### A search over pressure for a given mean nearest-neighbour distance in Sb (Pm-3m)

At what pressure does the mean nearest-neighbour distance of Sb (Pm-3m) come to 3.0067 Å, within 0.0020 Å? Calculations with LDA+SOC in VASP 6.6.1 will settle this. The calculations are limited to a fixed set of settings, namely 0, 1, 2 and 3 GPa, and no values in between are available.

The first run, at 0 GPa, gives 3.0486 Å. The value so far is too high. Since pressure usually brings the atoms closer together, the next setting should lie on the side this indicates, and so we take 1 GPa, which gives 3.0333 Å.

A straight line through the last two runs reaches the target at about 2.7 GPa. The nearest available setting is 3 GPa, and it gives 3.0059 Å. That meets the tolerance, and we can stop after three runs.